Among 8 films that contain copper, one is sought whose work function equals 4.444 eV within 0.010 eV. The candidates are calculated one after the other with r2SCAN+SOC in the unnamed code. Earlier calculations provide the mean nearest-neighbour distance for every candidate, as shown below.

```
candidate	crystal structure	film	mean nearest-neighbour distance (Å)
TaAlCu2(110)	P4/mmm	4.0 Å	2.528
Cu2AgSn(100)	–	7 Å, Cu at the surface	2.639
Cu2Ag(0001)	–	7 Å, Cu at the surface	2.677
Cu3Sn(001)	Pmmn	9.6 Å	2.571
YCu2Si2(100)	I4/mmm	3.9 Å	2.451
ZnGaCuIr(100)	I-4m2	9.5 Å	2.537
Cu2SnTe3(010)	Imm2	19.3 Å	2.587
CuAuSn(100)	I4/mmm	4.1 Å	2.592
```

Since earlier results for films that contain copper show that a larger mean nearest-neighbour distance mostly accompanies a larger work function, this relation serves as a guide in choosing among the candidates.

The search begins with Cu2SnTe3(010). Its work function is calculated to be 4.524 eV.

The value is too high. Taking Cu3Sn(001) next, whose mean nearest-neighbour distance is 2.571 Å and thus smaller, gives 4.439 eV.

The search is thus complete: this crystal meets the requirement within the tolerance.